We seek the biaxial strain in the (111) plane at which AlCo (CsCl type) has a density of 6.27 g/cm³, to within 0.01 g/cm³. The answer comes from PBEsol calculations run in VASP. Calculations are available only at 0, +0.75, +1.5 and +2.25 %.

The first setting tried is 0 %. It gives 6.34 g/cm³.

Because stretching a crystal usually lowers its density, the search can respond to a value that is too high in a definite way. It continues with +0.75 %. That run gives 6.27 g/cm³.

This lies within the tolerance of the target, and the search ends.